The volume per atom of crystals that contain indium: locating a crystal with a wanted value

The task is to find which of 11 crystals that contain indium has a volume per atom of 12.97 Å³, within 0.70 Å³. For this, the volume per atom of one candidate after another is calculated with PBEsol, using the unnamed code.

The mean atomic mass of each candidate is already known and is listed in the following table.

```json
[
  {"candidate": "InAu2Bi (P-6m2)", "mean atomic mass (u)": 179.44},
  {"candidate": "InBSbN (P3m1)", "mean atomic mass (u)": 65.35},
  {"candidate": "InBSbN (R3m)", "mean atomic mass (u)": 65.35},
  {"candidate": "Cs2ScInBr6 (Fm-3m)", "mean atomic mass (u)": 90.50},
  {"candidate": "In2CuO4 (spinel)", "mean atomic mass (u)": 51.03},
  {"candidate": "GaIn3As4 (Pmm2)", "mean atomic mass (u)": 89.23},
  {"candidate": "InPdSn (Amm2)", "mean atomic mass (u)": 113.32},
  {"candidate": "AlGaIn4P6 (Cm)", "mean atomic mass (u)": 61.82},
  {"candidate": "ScAlGa4In2O12 (P1)", "mean atomic mass (u)": 38.62},
  {"candidate": "Eu6InCd (P-6m2)", "mean atomic mass (u)": 142.37},
  {"candidate": "In2Ag2TeSe3 (Fmm2)", "mean atomic mass (u)": 101.24}
]
```

For crystals that contain indium, the mean atomic mass and the volume per atom have mostly risen together in earlier results: a higher mean atomic mass went with a larger volume per atom. The next candidate is chosen on this basis.

To begin with, the volume per atom of In2Ag2TeSe3 is calculated. It is 28.60 Å³. This result is too high, so a crystal with a lower mean atomic mass is chosen next: ScAlGa4In2O12, whose mean atomic mass is 38.62 u. It gives 11.20 Å³. A straight line through the last two results puts the target at a mean atomic mass of about 44.99 u. Of the remaining candidates, In2CuO4 comes nearest, with 51.03 u, and gives 12.64 Å³. The target, 12.97 Å³, is met within the tolerance, so the search ends with this crystal after three runs.